# Finding the strain along [001] under uniaxial stress at which LiAgS2 (Pnnm) reaches a target band gap

The question is at which strain along [001] under uniaxial stress the band gap of LiAgS2 (Pnnm) reaches 0.310 eV, within 0.006 eV. This can be answered with calculations using LDA in SIESTA. For the structures themselves, a relaxation with PBEsol was done first, and these calculations start from it. Of all the settings one might want, only -0.75, 0, +0.75 and +1.5 % can actually be computed.

At 0 % the result is 0.293 eV. The value is below the target. With only one point the direction is unknown, so I tried −0.75 % next, which gives 0.323 eV. The neighbouring settings −0.75 % and 0 % give results on either side of 0.310 eV, but both miss the tolerance, and there is nothing in between to try. The better of the two is −0.75 %, with 0.323 eV. Linear interpolation between them suggests the target would be reached at about −0.42 %.